At what biaxial strain in the (0001) plane does BaGeF6 (R-3m) reach a volume per atom of 14.798 Å³, within 0.030 Å³? To find out, I run calculations with PBE in GPAW. For reference, the settings that can be run are 0, +0.8, +1.6 and +2.4 %. Values in between cannot be computed directly.

The first run, at 0 %, gives 14.643 Å³. So far the result is too low. It is known that stretching a crystal usually gives it more volume. That points to +1.6 % as the next setting, and it gives 14.993 Å³. A straight line through the last two runs reaches the target at about +0.71 %. The nearest available setting is +0.8 %, which gives 14.815 Å³. The result is within the tolerance, so no further runs are needed. The search took three runs in total.

For reference, here are all of these runs in the order they were carried out.

```
strain (%)  volume per atom (Å³)
0                         14.643
1.6                       14.993
0.8                       14.815
```